To find the number of layers at which the minimum direct gap of SnSe2 (CdI2 type) is 0.84 eV, within 0.01 eV, I ran a series of calculations with PBE+D3(BJ) in Quantum ESPRESSO. Bear in mind that the calculations can be set up at 1, 2, 3 and 5 layers and at no other settings.

The first setting was 3 layers, with a result of 0.92 eV. This was above the target, but with only one run I could not tell which direction to take, so I tried 5 layers next and got 0.84 eV. Since this lies within the tolerance, the search was complete after two runs.